**Target mean nearest-neighbour distance of SrSn2As2 (R-3m) and the corresponding biaxial strain in the (0001) plane**

We require the biaxial strain in the (0001) plane that brings the mean nearest-neighbour distance of SrSn2As2 (R-3m) to 2.871 Å (tolerance 0.002 Å). Runs were made with CP2K at the revPBE+D3(BJ) level. The settings that can be calculated are -1.6, -0.8, 0, +0.8 and +1.6 %. Values in between cannot be run.

The initial run was made at −0.8 % and gave 2.838 Å.

Because stretching a crystal usually moves its atoms apart, a value that is too low points towards +0.8 %. That setting is run next and yields 2.861 Å.

A straight line through the last two runs suggests +1.50 %. The nearest setting that can be used is +1.6 %, giving 2.872 Å.

The result is within tolerance of the target of 2.871 Å, and the search closes here.